On the choice of biaxial strain in the (001) plane that gives ScAg (CsCl type) a desired strain normal to the plane

We ask what biaxial strain in the (001) plane brings the strain normal to the plane of ScAg (CsCl type) to 0.82 %, allowing a deviation of 0.20 %. The answer is sought through calculations with PBEsol in VASP 6.6.1. It should be kept in mind that the available settings are restricted to -1, -0.5, +0.5 and +1 %, and no calculation can be performed between or beyond them.

Starting at +1 %, one obtains -1.43 %. It is known that a crystal that is stretched in a plane usually gets thinner across it. With the current value too low, this fixes the side on which the search must continue, and the run with -0.5 % returned 0.82 %. This lies within the tolerance, and the search ends here.